### Choosing the biaxial strain in the (111) plane that gives MgO (rock salt) a target band gap

The task: find the biaxial strain in the (111) plane at which MgO (rock salt) has a band gap of 4.099 eV, give or take 0.040 eV. Each trial is a PBE calculation run in Elk. Keep in mind that the geometries come from an earlier relaxation with PBEsol. For this exercise, a calculation can be done at -1.5, 0, +1.5 and +3 %, but not in between or beyond these values.

The first run, at 0 %, gives 4.757 eV. The value is above the target, but a single run does not show the direction. A second run at −1.5 % gives 4.942 eV.

That moved us away from the target. We turn around and run +3 %, which gives 4.091 eV. This meets the target of 4.099 eV within the tolerance, which took three runs in all. To hit 4.099 eV exactly, interpolation between the runs suggests a setting of about +2.96 %.

The runs described above are summarised below, from first to last.

| strain (%) | band gap (eV) |
|---|---|
| 0 | 4.757 |
| −1.5 | 4.942 |
| 3 | 4.091 |